Among 10 point defects in crystals that contain silicon, a crystal is sought with a maximum gap near the Fermi level of 1.13 eV, within a tolerance of 0.10 eV. The maximum gap near the Fermi level of each candidate is calculated in turn with PBEsol, using the unnamed code. The distance to the site's neighbours of each candidate is known from earlier calculations and is listed below.

| candidate | crystal structure | defect | mean distance to neighbours (Å) |
|---|---|---|---|
| Si9Ge5 | R3m | Bi-doped, cell of 42 atoms | 2.687 |
| Y2Si2O7 | P2_1/m | H-doped, cell of 44 atoms | 1.760 |
| MgSiO3 | C2/c | Bi-doped, cell of 40 atoms | 2.095 |
| Ca3SiO | Imma | P-doped, cell of 30 atoms | 2.575 |
| Si7Ge | Cm | 2.38% Al | 2.428 |
| Ga4SiSnO10 | Amm2 | 5% N | 1.931 |
| HfSiO4 | P2_1 | Al-doped, cell of 24 atoms | 1.749 |
| Cu2SiS3 | Cmc2_1 | Se-doped, cell of 36 atoms | 2.346 |
| ZnCdSi2As4 | I-4 | Ag-doped, cell of 40 atoms | 2.511 |
| MgZnSi2O6 | R3 | 7.14% V | 1.911 |

Earlier results for point defects in crystals that contain silicon show that those with a larger distance to the site's neighbours mostly have a smaller maximum gap near the Fermi level, and this guides the choice of candidates.

P-doped Ca3SiO is calculated first and gives 0.20 eV. The result lies below the target. A candidate with a smaller distance to the site's neighbours is therefore selected, namely Se-doped Cu2SiS3, at 2.346 Å, and its calculation yields 1.16 eV. Accordingly, this is the crystal that was looked for, and no further candidates need be examined.